## Search over share of Be replaced by Mg for a target maximum zone-centre vibration frequency in BeTe (zinc blende)

For BeTe (zinc blende) we set out to find the share of Be replaced by Mg at which its maximum zone-centre vibration frequency reaches 543.93 cm⁻¹, within 10.00 cm⁻¹, by calculation with r2SCAN in VASP 6.6.1. The set of settings we were able to run comprises 0, 25, 75 and 100 % and nothing else.

The first run, at 75 %, gave 393.84 cm⁻¹. Since the value was below the target and one run alone gave no indication of direction, we tried 100 % next and obtained 284.56 cm⁻¹. Drawing a straight line through the two most recent results puts the target near 41 %. We therefore chose 25 %, which is as close as the settings allow, and found 479.15 cm⁻¹. A linear estimate from the latest two points places the target at roughly 0 %, and the run at the nearest setting, 0 %, returned 537.68 cm⁻¹. Since this is within the tolerance, the search was complete.